The aim was to find the strain along [100] under uniaxial stress for which the uniaxial stress of SnO2 (rutile) equals −1.52 GPa within 0.30 GPa. All runs used rigid-ion Morse in LAMMPS. Calculations are available only at the following settings: -1.5, -0.75, +0.75 and +1.5 %.

We began at −1.5 %, which yields −2.63 GPa. It is known that more stretching needs more tensile stress. As the value so far was too low, the search moved to +0.75 %, where the result was 1.36 GPa. A linear estimate from the last two results places the target near −0.87 %. At the closest available setting, −0.75 %, we obtain −1.32 GPa. At −0.75 %, the result of −1.32 GPa lies within the tolerance, and the search ends after three runs.